Which share of Si replaced by Ge gives Si5C7 (Cm) a lattice parameter c of 7.8322 Å, within 0.0200 Å? We find out by calculation with PET-MAD-S 1.6 in UPET 0.3.1. Only the settings 0, 40, 60, 80 and 100 % are open to us.

At 0 %, the first run yields 7.3811 Å.

The first run used an extreme setting. Its value is too low. Only settings on one side remain. The next run uses 60 %. It gives 7.6679 Å.

A straight line through the last two runs reaches the target at about 94 %. The nearest available setting is 100 %. It gives 7.8427 Å.

That result is close enough to the target of 7.8322 Å. The search stops here.